**Choosing the biaxial strain in the (100) plane that gives Pt2Si (I4/mmm) a wanted mean nearest-neighbour distance**

The question is at which biaxial strain in the (100) plane the mean nearest-neighbour distance of Pt2Si (I4/mmm) reaches 2.437 Å, within 0.001 Å. Calculations with SCAN+rVV10 in VASP answer it. Runs can be carried out at 0, +1.2, +2.4 and +3.6 % and at no other settings.

The first setting tried is 0 %. The calculation gives 2.441 Å. With the starting setting at the edge of what is available and its result above the target, the search can only proceed in one direction. It moves to +2.4 %, where the calculation returns 2.431 Å. A straight line through the two latest runs suggests about +1.0 %. The run is made at +1.2 %, the closest available setting. It gives 2.437 Å. That meets the target of 2.437 Å. No further runs are needed.